Among 12 films with (110) faces, one with a surface energy of 1.080 J/m², within 0.080 J/m², is sought. Each candidate gets a separate r2SCAN calculation in VASP 6.6.1.

The mean nearest-neighbour distance of every candidate is known from earlier calculations:

```
candidate,crystal structure,film,mean nearest-neighbour distance (Å)
NiSi(110),P4/mmm,9.2 Å,2.41
ZnSnSb2(110),I-42d,4.4 Å,2.67
BSb(110),zinc blende,7.4 Å,2.24
InNi(110),CsCl type,13.2 Å,2.66
TiRhAs(110),half-Heusler,6.2 Å,2.47
TiNbRu2(110),Heusler,6.6 Å,2.63
TiAlCoCu(110),Pmm2,6.5 Å,2.40
Cs2PtBr6(110),Fm-3m,15.0 Å,2.77
TiRu2Sn(110),Heusler,6.6 Å,2.62
Al3Ru2(110),I4/mmm,4.3 Å,2.54
SrMgSe2(110),P4/mmm,5.9 Å,2.77
GaFe(110),CsCl type,10.2 Å,2.54
```

Within films with (110) faces, earlier results indicate that the surface energy is mostly lower where the mean nearest-neighbour distance is larger. This guides which candidate comes next.

Candidate one is TiRu2Sn(110), at 2.226 J/m². The value exceeds the target, which points to a larger mean nearest-neighbour distance. Cs2PtBr6(110), with 2.77 Å, gives 0.125 J/m². By a linear estimate from the last two results, the target lies near a mean nearest-neighbour distance of 2.70 Å. The closest candidate left is ZnSnSb2(110) (2.67 Å), which yields 0.459 J/m². Too low, so the search moves to a smaller mean nearest-neighbour distance and takes TiNbRu2(110) (2.63 Å), which yields 2.333 J/m². A linear estimate gives a mean nearest-neighbour distance of about 2.66 Å for the target. Among those left, InNi(110) with 2.66 Å is closest, and its value is 1.008 J/m². The search ends here. This crystal meets the target of 1.080 J/m².